The goal here is to find, among 8 crystals of space group R-3, a crystal with a mean nearest-neighbour distance of 2.0412 Å, within 0.0400 Å. Each candidate is calculated separately with r2SCAN+D3(BJ) in VASP 6.6.1. For every candidate, the mean atomic mass is already known. It is given in the following table.

| candidate | mean atomic mass (u) |
|---|---|
| CrGeTe3 | 101 |
| AlCl3 | 33 |
| Ge2H2O3 | 28 |
| Se | 79 |
| Sn2H2O3 | 41 |
| InGeTe3 | 114 |
| CaGeH6 | 15 |
| Si2H2O3 | 15 |

Among crystals of space group R-3, earlier results suggest that the mean nearest-neighbour distance is mostly larger when the mean atomic mass is higher. The search makes use of this trend. The first candidate is CaGeH6, with a mean nearest-neighbour distance of 1.7390 Å. That is too low. Moving to a higher mean atomic mass, we take Sn2H2O3, whose mean atomic mass is 41 u. Its result is 1.8056 Å. Since the result is below the target, we look for a higher mean atomic mass. CrGeTe3, at 101 u, gives 2.5834 Å. Since the result is above the target, we look for a lower mean atomic mass. Se, at 79 u, gives 2.3674 Å. The search ends without finding the crystal. As the rule guiding the search and the results so far suggest, its mean atomic mass should be between 41 u and 79 u. No candidate that has not yet been tried lies in this interval. Of the crystals computed, Sn2H2O3 gave the closest value, 1.8056 Å.